Search across 12 crystals of two elements. Target effective hole mass: 2.6 mₑ ± 0.1 mₑ. Each candidate is run with LDA in CP2K. For each candidate, band gap is already known from earlier calculations:

```json
[
  {"candidate": "MgS (P4_2/mnm)", "band gap (eV)": 3.110},
  {"candidate": "MoSe2 (P6_3/mmc)", "band gap (eV)": 0.750},
  {"candidate": "Si5C7 (P1)", "band gap (eV)": 0.881},
  {"candidate": "B6P (R-3m)", "band gap (eV)": 2.451},
  {"candidate": "SiC (zinc blende)", "band gap (eV)": 1.356},
  {"candidate": "SiGe5 (P2_1)", "band gap (eV)": 0.654},
  {"candidate": "ZnS (P6_3mc)", "band gap (eV)": 2.094},
  {"candidate": "InP (wurtzite)", "band gap (eV)": 0.567},
  {"candidate": "SnSe2 (Fdd2)", "band gap (eV)": 0.998},
  {"candidate": "Si13Sn (R3)", "band gap (eV)": 0.533},
  {"candidate": "SnO2 (rutile)", "band gap (eV)": 1.080},
  {"candidate": "As3N5 (Imm2)", "band gap (eV)": 1.281}
]
```

The choice follows a trend seen before in crystals of two elements. A larger band gap there mostly means a larger effective hole mass.

Starting point SnSe2, result 0.3 mₑ. The result is below target, so MgS, with a larger band gap of 3.110 eV, is next. It gives 2.6 mₑ. This crystal meets the target within tolerance. The search stops here.